## Strain along [010] under uniaxial stress needed for a given mean nearest-neighbour distance in Mg3CdI2N2 (Cmm2)

The question here is at which strain along [010] under uniaxial stress the mean nearest-neighbour distance of Mg3CdI2N2 (Cmm2) reaches 2.298 Å, within 0.001 Å. It is answered with PET-OMat-S calculations in UPET. For this question the available runs cover 0, +0.8, +1.6 and +2.4 % only.

A first calculation at 0 % returns 2.293 Å. The value so far is too low, and since stretching a crystal usually moves its atoms apart, the next setting to try is +0.8 %, which gives 2.298 Å. The value is close enough to the target of 2.298 Å, which ends the search after two runs.